## Tuning the lattice parameter a of Si2Ge (I-4m2) by varying the share of Ge replaced by Sn

Which share of Ge replaced by Sn brings the lattice parameter a of Si2Ge (I-4m2) to 3.94 Å within 0.01 Å? PET-OMAD-S runs in UPET 0.3.1 decide it. Settings other than 0, 25, 50, 75 and 100 % cannot be run.

Run 1, at 0 %, gives 3.89 Å.

Since the first run already sat at an end of the range and came out too low, the search can only move the other way. 25 % gives 3.94 Å. This lies within tolerance. No further runs are needed.